Which of 12 crystals that contain selenium has an effective electron mass of 0.051 mₑ, within 0.010 mₑ? The effective electron mass is calculated for one candidate at a time with LDA in GPAW 26.7.0. The structures were relaxed with r2SCAN before these calculations.

The band gap of each candidate is known from earlier calculations. The table lists it.

| candidate | structure | band gap (eV) |
|---|---|---|
| Ga2HgSe4 | I-4 | 0.85 |
| In2CdSe4 | P-42m | 0.74 |
| MgCd2SeS2 | Imm2 | 1.29 |
| Mg2Cd4Se3S3 | P3m1 | 0.80 |
| Mg2BeCd2HgSe6 | Pm | 0.89 |
| Zn3HgSe2S2 | Pmm2 | 0.51 |
| Ge3Sb2Te3Se3 | Cm | 0.40 |
| Mg5Hg3SeS7 | P3m1 | 0.56 |
| Zn3Te2Se | Imm2 | 0.83 |
| Sn2SeS3 | C2 | 1.61 |
| ZnCd3Se4 | Pm | 0.38 |
| ZnPb3Se2S2 | P3m1 | 0.93 |

The candidates are crystals that contain selenium. In earlier results for such crystals, a larger band gap mostly went with a larger effective electron mass. This rule guides the search.

The search starts with Zn3HgSe2S2, whose effective electron mass is 0.068 mₑ. The result lies above the target. Next is Ge3Sb2Te3Se3, with a smaller band gap of 0.40 eV. It gives 0.179 mₑ. Against the rule of thumb, Ge3Sb2Te3Se3 moved the result further from the target. The band gap alone does not settle it. The search continues. Since the value is too high, the search moves to a smaller band gap. The choice is ZnCd3Se4 (0.38 eV), which gives 0.044 mₑ. This is the crystal that was sought. The search ends.